Matching a required ionisation energy within a set of films with (100) faces

The search is for a crystal among 13 films with (100) faces whose ionisation energy is 8.4 eV within 0.1 eV. Calculations with HSE06@PBE in GPAW are done for one candidate at a time. The structures used were not relaxed with the present method but had been relaxed earlier with PBE. The following table lists the previously calculated band gap of each candidate.

```
candidate         crystal structure                    film  band gap (eV)
Si3Sn(100)                     Fmm2         8.1 Å, H-capped            1.7
ZrSiO4(100)                   I-4m2                   5.6 Å            5.0
GaIn2P3(100)                  I-4m2                   8.2 Å            1.9
Cd3Te2S(100)                  I-4m2                   9.1 Å            1.8
CsNa2BO3(100)                  Pmmn                   5.9 Å            3.2
HfSnO4(100)                    Cmmm                  13.7 Å            3.0
In2Se3(100)                    Imm2                  10.4 Å            2.0
Al2GaP3(100)                  I-4m2                   5.8 Å            1.2
Pd3Pt3Se2S4(100)                  –  9 Å, Se at the surface            0.9
MgF2(100)                    rutile                   4.7 Å            8.6
Al2SeS(100)                  Pmn2_1                   9.4 Å            1.7
ZrO2(100)                    Pca2_1                   8.0 Å            5.6
InAlN2(100)                  Pna2_1                   5.8 Å            2.3
```

Previous results on films with (100) faces were used as a guide. For these, a larger band gap has mostly been accompanied by a higher ionisation energy. Starting with Si3Sn(100), a value of 5.0 eV is found. Too low a value is obtained, so the search moves to a larger band gap. ZrO2(100), at 5.6 eV, gives 8.4 eV. This crystal meets the tolerance and is the one that was looked for.